The task is to find the biaxial strain in the (0001) plane that brings the volume per atom of Li2TaNbO6 (R3) to 11.854 Å³, within 0.050 Å³, with PBE calculations in the unnamed code. Calculations are available only at 0, +1.5, +3 and +4.5 %.

The initial run at +3 % yields 12.142 Å³. Since stretching a crystal usually gives it more volume and the present value is too high, 0 % is the natural next setting. It yields 11.514 Å³. A straight line through the last two runs reaches the target at about +1.6 %. The nearest available setting, +1.5 %, gives 11.819 Å³. With this value inside the tolerance, no further runs are needed.

Each run described above appears in the table below, in the order carried out.

```json
[
  {"strain (%)": 3, "volume per atom (Å³)": 12.142},
  {"strain (%)": 0, "volume per atom (Å³)": 11.514},
  {"strain (%)": 1.5, "volume per atom (Å³)": 11.819}
]
```